Question: for which strain along [010] under uniaxial stress is the uniaxial stress of WTe2 (Pmn2_1) equal to -2.96 GPa, within 0.30 GPa? I settle it with calculations at the PBE+D3(BJ) level in VASP. Only the following settings can be computed: -2, -1, +1 and +2 %.

At +2 % I obtain 2.84 GPa. So far the value is too high. From physics, more stretching needs more tensile stress. I therefore continue with +1 %, and the result is 1.43 GPa. The straight line through the last two runs crosses the target at about -2.1 %. I therefore calculate at -2 %, the nearest setting, which yields -3.07 GPa. This is within the tolerance, so the search ends here after three runs.

I collect all of these runs in the following table, in the order in which I made them.

\begin{tabular}{lr}
\hline
strain (\%) & uniaxial stress (GPa) \\
\hline
2 & 2.84 \\
1 & 1.43 \\
-2 & -3.07 \\
\hline
\end{tabular}